Our task is to locate the biaxial strain in the (001) plane that brings the in-plane stress of Al8CuRuMo2 (Pmm2) to 4.0 GPa, within 0.5 GPa, by means of PBEsol calculations in VASP 6.6.1. The admissible settings for a run are -2, -1, +1 and +2 %. No other values can be treated.

At +2 %, the initial run gives 5.6 GPa.

Because more stretching needs more tensile stress, a result that is too high tells us on which side of the current setting to look. The next run uses +1 % and yields 2.9 GPa. The search ends without a suitable setting. The results for +1 % and +2 %, which are adjacent settings, lie on either side of 4.0 GPa, yet neither is within the tolerance. Of the two, +1 % comes closest, giving 2.9 GPa. Interpolating linearly between them, one would reach the target at about +1.4 %.